At which biaxial strain in the (100) plane does the band gap of AlCuSe2 (I-42d) come to 0.95 eV, within 0.01 eV? This is answered with calculations using optB86b-vdW in VASP. Before these calculations, the structures were relaxed with a different method, r2SCAN. The choice is limited to -2, -1, 0, +1 and +2 %, because runs were possible only at these settings.

The first run, at 0 %, gives 1.02 eV. Too high so far, and with only one run the direction is not known. A second run at -1 % gives 1.06 eV. From a straight line through the last two runs, the target should be reached near +1.8 %. The run at +2 %, the nearest available setting, gives 0.95 eV. The difference from the target is within the tolerance, and the search was complete after three runs.

The runs described so far are summarised below in the order in which they were made.

| strain (%) | band gap (eV) |
|---|---|
| 0 | 1.02 |
| -1 | 1.06 |
| 2 | 0.95 |